One candidate at a time, PBE calculations in CP2K 2026.2 give the density of 11 crystals that contain nitrogen, until one reaches 6.8 g/cm³ within 0.3 g/cm³. Below, the mean atomic mass is listed for each candidate. These values are already known.

```
candidate           mean atomic mass (u)
TaNbCN (R3m)                          75
LiGe2N3 (Cmc2_1)                      32
CdGeSbN (P3m1)                        80
ZrTi5N6 (C2/m)                        35
MoN (zinc blende)                     55
Ge2SnN4 (Pm)                          46
ZrHf2Si2GeN8 (C2)                     49
Hf3Nb2N5 (R-3m)                       79
ZrW2N3 (I4/mmm)                       83
Ga2B3Sb2N3 (Cm)                       46
Ga3In2As3N2 (Imm2)                    69
```

Within crystals that contain nitrogen, earlier results link a higher mean atomic mass to a higher density in most cases. This points the search to the next candidate. The first candidate is ZrTi5N6, with a density of 5.7 g/cm³. Since the value falls short of the target, Ge2SnN4 follows, with a higher mean atomic mass of 46 u. It yields 5.3 g/cm³. For Ge2SnN4 the value went the wrong way, although the rule of thumb suggested otherwise. The mean atomic mass alone does not decide the outcome. To raise the result, we choose MoN, whose mean atomic mass of 55 u is higher. The calculation gives 7.2 g/cm³. A straight line through the last two results puts the target at a mean atomic mass of about 53 u. Of the remaining candidates, ZrHf2Si2GeN8 comes nearest, with 49 u, and it gives 6.7 g/cm³. That settles the search: this crystal is the one wanted.